Aim: to find the pressure at which the lattice parameter c of SiS2 (CdI2 type) reaches 5.49 Å, within 0.03 Å. Method: LDA calculations in ABINIT 10.8.3. Only the settings 0, 2, 4 and 8 GPa are available for the calculations.

An initial run at 8 GPa returns 5.20 Å. At this stage the result is too low, and pressure usually shortens the lattice parameters. Setting 2 GPa is therefore run next. It gives 5.50 Å. With this result inside the tolerance, the search is concluded. By interpolation between the runs, the setting for exactly 5.49 Å is about 2.20 GPa.